Calculations with PET-OMat-S in UPET 0.3.1 locate the biaxial strain in the (0001) plane that brings the volume per atom of LiI (wurtzite) to 32.88 Å³, within 0.07 Å³. The runs are restricted to -1.2, 0, +1.2 and +2.4 %.

The search starts at 0 %, with 33.39 Å³. With the current value too high, the search moves to -1.2 %, because stretching a crystal usually gives it more volume. This setting gives 32.92 Å³. The target of 32.88 Å³ is thus met within the tolerance.